A uniaxial stress of −3.888 GPa, within 0.800 GPa, was sought for Zr4CN3 (Cmmm) by varying the strain along [001] under uniaxial stress. All runs were performed with LDA in CP2K. Calculations can be performed only at the following settings: -2, -1, +1 and +2 %.

Initially, a value of 3.927 GPa was obtained at +1 %.

The result up to this point was too high. This, together with the fact that more stretching needs more tensile stress, led to −1 % being calculated next, and −4.220 GPa was obtained.

With this, the target was reached to within the tolerance after two runs in total.